### Selecting among crystals that contain tellurium by formation energy

The goal is a formation energy of -0.1825 eV/atom, within 0.0200 eV/atom, and the candidates are 12 crystals that contain tellurium. Calculations with PET-OMAD-S+D3(BJ) in UPET are done for one candidate at a time. The following table gives the mean nearest-neighbour distance of the candidates, based on earlier calculations.

```
candidate       structure  mean nearest-neighbour distance (Å)
MgZn2CdTe4             Pm                               2.6420
Zn3CdHg2Te3Se3       P31m                               2.5547
BiSbTeSe2            C2/m                               2.8555
Sb2Te2Se             R-3m                               2.9554
Mo5Te3Se7              Cm                               2.5389
ScSbTe2Se          P2_1/m                               2.7460
Cd3TeSeS             Pmm2                               2.5657
Zn5TeS4               R3m                               2.3211
Al2Ga2Te2SeS         P3m1                               2.4893
MgZn5Te3S3           P3m1                               2.4304
Cd3Te2S              P3m1                               2.6354
Zn5CdTe3Se3          P3m1                               2.4939
```

In earlier results for crystals that contain tellurium, the mean nearest-neighbour distance and the formation energy mostly rise together, so that a larger mean nearest-neighbour distance tends to mean a higher formation energy. The candidates are picked with this in mind.

The search begins with MgZn5Te3S3. Its formation energy is -0.6389 eV/atom. That is too low. A candidate with a larger mean nearest-neighbour distance is needed, so BiSbTeSe2 (2.8555 Å) comes next and gives -0.2394 eV/atom. A straight line through the last two results puts the target at a mean nearest-neighbour distance of about 2.9160 Å. Of the candidates left, Sb2Te2Se comes nearest, at 2.9554 Å, and it gives -0.1812 eV/atom. With this result, the search for a crystal near -0.1825 eV/atom is complete.